Among 13 sheets that contain zirconium, we look for one whose band gap is 1.19 eV, to within 0.07 eV. Each candidate is calculated separately with rev-vdW-DF2, using Quantum ESPRESSO.

From earlier calculations, the mean nearest-neighbour distance of each candidate is already known. The values are listed below.

```
candidate	form	mean nearest-neighbour distance (Å)
ZrSn3S8	2 layers	2.5799
ZrNCl	2 layers	2.3404
ZrS2	single layer	2.5671
Zr2Hf3S10	single layer	2.5516
ZrSeS2	single layer	2.4100
Zr2TiWSe8	2 layers	2.5901
ZrSnF6	2 layers	2.0884
ZrSe2	2 layers	2.6950
ZrSn2Se6	single layer	2.7139
ZrHfTe2Se2	2 layers	2.7494
ZrHfS4	2 layers	2.5518
Zr3Te2Se4	single layer	2.7397
ZrHf4S10	single layer	2.5462
```

To choose among the candidates, we use a trend seen in earlier results for sheets that contain zirconium: those with a larger mean nearest-neighbour distance mostly show a smaller band gap.

We begin with ZrHfTe2Se2, which gives 0.00 eV. We are below the target, and a crystal with a smaller mean nearest-neighbour distance comes next: Zr2Hf3S10, at 2.5516 Å. Its result is 1.16 eV. The result lies within the tolerance, which makes this the crystal sought. No further candidates need to be checked.